Among 14 crystals that contain germanium, we look for a maximum zone-centre phonon frequency without LO shift of 100 cm⁻¹, allowing a tolerance of 20 cm⁻¹. The maximum zone-centre phonon frequency without LO shift is computed with PET-MAD-S 1.6 in UPET, one candidate at a time. For all candidates, the mean atomic mass is known in advance, as given in the following table.

| candidate | mean atomic mass (u) |
|---|---|
| Ge5Se4S (Immm) | 71 |
| MgZr4GeC2 (P-6m2) | 61 |
| Ta2Si2Ge3C (Cmm2) | 81 |
| Zn2Ge2SbAsP2 (P1) | 67 |
| Mo4Ge3Sn (R3m) | 90 |
| Si4Ge5Sn3 (P3m1) | 69 |
| ZnGeSe2 (R-3m) | 74 |
| CsNaGeCl6 (F-43m) | 49 |
| TiSi2Ge3N8 (Pm) | 31 |
| GeBi2Te2Se2 (Imm2) | 129 |
| Cu2GeSe2S (Imm2) | 65 |
| GeBi2Te4 (I-4m2) | 143 |
| ZrTaSiGe (Pm) | 93 |
| Si10Ge5Pb (P1) | 53 |

The choice of the next candidate follows a tendency seen in earlier results for crystals that contain germanium, where a higher mean atomic mass mostly goes with a lower maximum zone-centre phonon frequency without LO shift. The first candidate is Mo4Ge3Sn, with a maximum zone-centre phonon frequency without LO shift of 306 cm⁻¹. With the result above the target, we continue with GeBi2Te2Se2, whose mean atomic mass is higher at 129 u. It gives 215 cm⁻¹. This is too high, so a crystal with a higher mean atomic mass comes next: GeBi2Te4, whose mean atomic mass is 143 u. It gives 111 cm⁻¹. This crystal is therefore the one that was sought, and the search ends after three runs.